At which strain along [100] under uniaxial stress does ReMoS4 (Pm) have a uniaxial stress of -1.44 GPa, to within 0.10 GPa? We address this with r2SCAN+D3(BJ) calculations in VASP 6.6.1. The set of possible settings was limited to -1, -0.5, +0.5 and +1 %.

The starting point is -0.5 %. It gives -0.71 GPa. The value obtained so far is too high. Since more stretching needs more tensile stress, the search moves to -1 %. This run gives -1.47 GPa. The result is within the tolerance. No further runs are needed.